The runs below search for the strain along [11-20] under uniaxial stress that gives GaAlP2 (P3m1) a volume per atom of 20.115 Å³, allowing 0.020 Å³ either way. They were done with PET-OMat-S+D3(BJ) in UPET 0.3.1. Within this data set, results can only be looked up at -3, -2, -1 and 0 %.

Starting at 0 %, the calculation gives 20.234 Å³.

At this point the value is too high. The search continues on the side given by the fact that stretching a crystal usually gives it more volume, which leads to −1 % and a result of 20.123 Å³. This is within the tolerance, and the search ends after two runs.